At which biaxial strain in the (001) plane does the volume per atom of ZrHfO4 (Cmmm) come to 13.16 Å³, within 0.01 Å³? We answer this with calculations using PBE in VASP. We restrict the calculations to the settings 0, +0.5, +1 and +1.5 %, since the setup admits no others.

The first run, at 0 %, gives 12.89 Å³.

The current value is too low. Since stretching a crystal usually gives it more volume, the search moves to +0.5 %, which gives 12.98 Å³.

The last two runs define a line that meets the target at roughly +1.50 %. We take the nearest setting, +1.5 %, and get 13.16 Å³.

The result meets the target of 13.16 Å³ within the tolerance, so the search stops here.

The table below lists all runs described above, in the order in which we make them.

```
strain (%)  volume per atom (Å³)
0                          12.89
0.5                        12.98
1.5                        13.16
```